The question was which of 15 crystals that contain cobalt would give a Debye temperature of 611 K, with a tolerance of 10 K. Candidates were calculated one after the other with SevenNet-l3i5 in SevenNet. For each candidate, the volume per atom was available from previous calculations. These values are listed here.

| candidate | structure | volume per atom (Å³) |
|---|---|---|
| CoCu3Ag | Imm2 | 13.072 |
| FeCo7 | P-6m2 | 10.815 |
| ZrHfCoNi3Si4 | P2 | 13.673 |
| Nb2AlCo7Mo3 | R3m | 12.942 |
| CoNiRu2 | Pmmm | 12.284 |
| Ba2CoNiTe4 | P4mm | 29.483 |
| MnFe6Co | Amm2 | 11.391 |
| Ti3TaCo8 | R3m | 12.339 |
| Fe2CoNi | P2/m | 11.300 |
| MnCoB2 | Amm2 | 7.872 |
| FeCoB2 | P2_1/m | 7.885 |
| Co12PdIr3 | P-6m2 | 12.171 |
| FeCoNi | Imm2 | 10.937 |
| TiCo6Si6 | P6/mmm | 11.765 |
| TaCo3 | Cu3Au type | 12.068 |

We used a trend seen in earlier results for crystals that contain cobalt: a larger volume per atom mostly went with a lower Debye temperature.

The search began with MnCoB2. Its Debye temperature was calculated as 658 K. The result was above the target, and we moved to a larger volume per atom with FeCo7 (10.815 Å³), which gave 422 K. Drawing a straight line through the last two results gave a volume per atom of about 8.458 Å³ for the target. We chose FeCoB2, whose volume per atom of 7.885 Å³ was nearest among those left, and obtained 604 K. This crystal met the requirement, and no further candidates were checked.